### Search over biaxial strain in the (0001) plane for a specified strain normal to the plane of MoTe2 (P6_3/mmc)

The aim is to find the biaxial strain in the (0001) plane that brings the strain normal to the plane of MoTe2 (P6_3/mmc) to -0.35 %, within a tolerance of 0.08 %. The calculations are carried out with rev-vdW-DF2 in VASP 6.6.1. Only the settings -1.5, -0.75, +0.75 and +1.5 % were available for the calculations.

A first calculation was made at +1.5 %. It gave -0.79 %.

The present result is too low, and because a crystal that is stretched in a plane usually gets thinner across it, the appropriate side of the range is clear. The next run, at +0.75 %, returned -0.39 %. The target is thus met within the tolerance, and the search concludes.